**Which pressure gives Ti3Co3Si2Ge (P-62m) the wanted lattice parameter c**

At which pressure does the lattice parameter c of Ti3Co3Si2Ge (P-62m) reach 3.70 Å, within 0.01 Å? We answer this with PBE calculations in Quantum ESPRESSO. Only the settings 0, 3, 6 and 12 GPa are available for runs.

The first run, at 0 GPa, gives 3.77 Å.

Pressure usually shortens the lattice parameters. With the value so far too high, the search continues at 3 GPa, which yields 3.75 Å.

The last two runs, joined by a straight line, point to about 10.5 GPa. The closest setting we can use is 12 GPa, giving 3.70 Å.

This matches the target of 3.70 Å within tolerance. The search stops after three runs.

The runs discussed on this page are summarised in the table below, in the order they were made.

```
pressure (GPa)  c (Å)
0                3.77
3                3.75
12               3.70
```